The task is to find the biaxial strain in the (100) plane at which Si5GeSn2 (Pm) has a density of 3.73 g/cm³, give or take 0.01 g/cm³. We use SevenNet-l3i5 in SevenNet and try one setting after another. Only 0, +1.5, +3 and +4.5 % are available as settings for the runs, and any answer must be chosen from among them.

A first run at 0 % gives us 3.86 g/cm³.
With a value that is too high, we can use what physics tells us to pick the next setting. In this case stretching a crystal usually lowers its density, which points toward +1.5 %, and that setting gives 3.80 g/cm³.
From a linear estimate based on the latest two runs, the target should be reached at about +3.2 %. We choose +3 % as the nearest setting and obtain 3.73 g/cm³.
That result is close enough to the target, 3.73 g/cm³, and the search ends after three runs.